### Adjustment of biaxial strain in the (100) plane for a prescribed strain normal to the plane of K2Hg3Ge2S8 (C2)

Calculations with r2SCAN in VASP were used to determine the biaxial strain in the (100) plane at which the strain normal to the plane of K2Hg3Ge2S8 (C2) reaches -0.485 %, within 0.090 %. No settings other than -1, -0.5, +0.5 and +1 % were considered in the calculations.

A first run is made at -0.5 %. It gives 0.431 %. The next run used +1 %, which gave -0.882 %. This setting was chosen on the side indicated by physics, since a crystal that is stretched in a plane usually gets thinner across it and the preceding value was too high. The target is estimated at about +0.55 % by a straight line through the two latest runs. The nearest setting that can be used is +0.5 %, and it gives -0.436 %. The deviation from the target is within the tolerance. The search was therefore closed.

The following table lists every run described above, in the order of execution.

```
strain (%)  normal strain (%)
-0.5                    0.431
1                      -0.882
0.5                    -0.436
```